For HfTi2WSi4 (Pm), we look for the strain along [100] under uniaxial stress that brings the volume per atom to 14.921 Å³, within 0.008 Å³. Each setting is calculated with PET-MAD-S 1.6, using UPET. Possible runs are restricted to the settings -0.8, 0, +0.8 and +1.6 %.

A first calculation at 0 % gives 14.982 Å³.

The value so far is too high. Since stretching a crystal usually gives it more volume, the next setting should lie on the side that corrects this, so the next run uses -0.8 %. It gives 14.927 Å³. This is within the tolerance, so the search stops here.